The aim is to find which of 9 crystals of space group P-3m1 has an effective electron mass of 0.8 mₑ, within 0.1 mₑ. The effective electron mass is calculated for one candidate at a time with r2SCAN+rVV10 in VASP 6.6.1. All structures had previously been relaxed with rev-vdW-DF2. For each candidate, the band gap from earlier calculations is given below.

| candidate | band gap (eV) |
|---|---|
| Ba2Bi2Se5 | 0.710 |
| Sc2Ge2O5 | 1.129 |
| BSbN2 | 1.721 |
| GeBi2Sb2S7 | 0.595 |
| PtSn2Se2S4 | 0.577 |
| Ge2Sb2S5 | 0.489 |
| Ca2Bi2Se5 | 1.102 |
| MgGa2H8 | 4.099 |
| NiH2O2 | 2.523 |

The choice is guided by earlier results for crystals of space group P-3m1: a larger effective electron mass is mostly found where the band gap is larger.

1. The first candidate is Ge2Sb2S5, with an effective electron mass of 0.2 mₑ.
2. To bring the value up, BSbN2 is calculated next, with a larger band gap of 1.721 eV. It yields 0.5 mₑ.
3. Fitting a straight line to the last two points gives a target band gap near 2.953 eV. NiH2O2, with 2.523 eV, is the nearest candidate left and gives 1.6 mₑ.

Result of the search: no match. To meet the target of 0.8 mₑ, the wanted crystal should have a band gap between 1.721 eV and 2.523 eV, judging from the computed values and the rule used to choose candidates. No untried candidate lies in this range. The best result was 0.5 mₑ, for BSbN2.